For Zr3TiN4 (Pmmm), a density of 7.09 g/cm³ is targeted, with a tolerance of 0.02 g/cm³. The biaxial strain in the (010) plane is varied, and each setting is calculated with PET-OMAD-S in UPET 0.3.1. The available runs cover the settings -1.6, -0.8, 0, +0.8 and +1.6 %. No other setting can be run.

The initial setting is 0 %. It gives 6.98 g/cm³. It is known that stretching a crystal usually lowers its density. With the current value too low, this fixes the side on which the next setting lies. The run at -0.8 % gave 7.08 g/cm³. With this result, the target of 7.09 g/cm³ is met within the tolerance. The search is complete.